Using SevenNet-l3i5 in SevenNet 0.13.0, we calculate the transverse speed of sound of 12 crystals that contain ruthenium one by one until a value of 2.53 km/s, within 0.08 km/s, is found.

The mean nearest-neighbour distance of each candidate is known from earlier calculations and is listed in the following table.

```
candidate  structure  mean nearest-neighbour distance (Å)
Ta2CoRu       P4/mmm                                 2.66
Al3NiIrRu       P4mm                                 2.56
RuWO5           Amm2                                 1.91
ScRu       CsCl type                                 2.78
NiRuGe2       P4/mmm                                 2.57
Ca2LaRuO6        R-3                                 2.11
Co2RuSi6       P-3m1                                 2.30
V2MnRu        P4/mmm                                 2.54
Ru2SiAs      Heusler                                 2.60
CuPtIrRu        P4mm                                 2.68
Ni3RuSi4          Pm                                 2.32
HfRuSn2O6       C2/m                                 2.12
```

The choice of the next candidate follows a tendency seen in earlier results for crystals that contain ruthenium, where a larger mean nearest-neighbour distance mostly goes with a lower transverse speed of sound.

1. Starting with RuWO5, we obtain a transverse speed of sound of 3.23 km/s.
2. With the result above the target, we continue with HfRuSn2O6, whose mean nearest-neighbour distance is larger at 2.12 Å. It gives 2.51 km/s.

The search thus ends with this crystal, which meets the target within the tolerance.